Objective: identify which of 14 crystals of space group P-4m2 that contain sulfur has a Grüneisen parameter of 1.168, within 0.030. The Grüneisen parameter is calculated for one candidate at a time with PET-OMAD-S in UPET.

The Debye temperature of each candidate, known from earlier calculations, is listed below.

```
candidate,elastic Debye temperature (K)
Be2TeS,436.0
MgZnS2,332.9
Zn2SeS,304.9
ZnCd2HgS4,221.5
Cd2SeS,190.0
Zn2SO,364.7
Zn4Se3S,288.0
Cd4Se3S,184.6
ZnBeS2,471.8
ZnHgS2,231.6
Cd3HgS4,196.1
Be2SeS,535.0
MgHgS2,207.8
Hf2SiGeS2,393.8
```

The choice is guided by earlier results for crystals of space group P-4m2 that contain sulfur: in these, the Grüneisen parameter is mostly larger where the Debye temperature is higher.

For Zn2SeS, the first crystal calculated, the Grüneisen parameter comes out as 0.787. Below target. Selecting a higher Debye temperature: Be2TeS, Debye temperature 436.0 K, result 1.184. This is the crystal that was looked for. No further candidates are examined.